## Films that contain oxygen: selection by surface energy

Which of 9 films that contain oxygen has a surface energy of 1.08 J/m², within 0.02 J/m²? The surface energy is calculated with PBEsol in CP2K, one candidate at a time.

From earlier calculations, the candidates have the following values of mean nearest-neighbour distance.

| candidate | crystal structure | film | mean nearest-neighbour distance (Å) |
|---|---|---|---|
| Hf3TiO8(001) | Immm | 10.0 Å | 1.967 |
| NbNO(110) | I4_1md | 5.6 Å | 1.888 |
| TiO2(001) | I4_1/amd | 4.8 Å | 1.919 |
| Ga2O3(0001) | R-3c | 6.7 Å | 1.880 |
| VRuO4(010) | Cmmm | 6.6 Å | 1.836 |
| AlPO4(110) | C222_1 | 10.2 Å | 1.586 |
| V2CdO6(010) | C2/m | 3.6 Å | 1.747 |
| GeSnO4(010) | Cmmm | 13.3 Å | 1.958 |
| CoPdO2(100) | R-3m | 9.6 Å | 1.896 |

For films that contain oxygen, previous results indicate that the surface energy is mostly higher where the mean nearest-neighbour distance is larger. Candidates are chosen accordingly.

1. Starting with V2CdO6(010), the result is 0.46 J/m².
2. The result falls short of the target, so the search turns to a larger mean nearest-neighbour distance. With Hf3TiO8(001), whose mean nearest-neighbour distance is 1.967 Å, the value is 1.15 J/m².
3. A straight line through the last two results puts the target at a mean nearest-neighbour distance of about 1.945 Å. Of the candidates left, GeSnO4(010) comes nearest (1.958 Å), and it gives 1.08 J/m².

This matches the target of 1.08 J/m² within the tolerance, so the search is complete.